# Finding a crystal with a chosen effective electron mass among crystals of space group Imm2 that contain sulfur

Among 14 crystals of space group Imm2 that contain sulfur, we search for one with an effective electron mass of 0.22 mₑ within 0.01 mₑ, calculating each candidate separately with LDA in CP2K. The table below lists the band gap of every candidate, taken from earlier calculations.

```
candidate	band gap (eV)
Zn3Hg2SeS4	0.42
Cd3Se2S	0.49
Mg5Te2Se2S	1.83
Zn5Te2Se2S	0.98
Cd5TeSeS3	0.35
Zn5TeSeS3	1.09
Mo2Se3S	0.69
ZnCd4Se2S3	0.58
Cd3SeS2	0.64
Mg7SeS6	2.62
ZnCdHgS3	0.51
Mg3Se2S	2.44
Zn7SeS6	1.76
Zn3Se2S	1.41
```

The next candidate was chosen using a trend from earlier results for crystals of space group Imm2 that contain sulfur: a larger band gap mostly goes with a larger effective electron mass. Starting with Cd5TeSeS3, the calculated effective electron mass is 0.06 mₑ. This is too low, so a crystal with a larger band gap is next: Zn3Se2S, whose band gap is 1.41 eV. It gives 0.11 mₑ. Since the value is too low, the next candidate is Zn7SeS6, with a larger band gap of 1.76 eV. Its result is 0.15 mₑ. A straight line through the last two results puts the target at a band gap of about 2.37 eV. Of the remaining candidates, Mg3Se2S comes nearest (2.44 eV), and it gives 0.19 mₑ. The value lies below the target. The next candidate, Mg7SeS6, has a larger band gap of 2.62 eV and gives 0.22 mₑ. This crystal is therefore the one the search was looking for.